# InN (zinc blende): reaching a target minimum direct gap by varying the thickness of a film with (110) faces

The question here is at which thickness of a film with (110) faces the minimum direct gap of InN (zinc blende) comes to 0.699 eV, to within 0.020 eV. Calculations with PBE in Quantum ESPRESSO are used to find it. For this question, results are available only for 5.3, 7.1, 8.9 and 10.7 Å.

The first run, at 5.3 Å, gives 0.786 eV.

Too high at the first, end-of-range setting. That leaves settings on one side only. The next, 7.1 Å, gives 0.691 eV.

This value is close enough to the target, so the search is finished.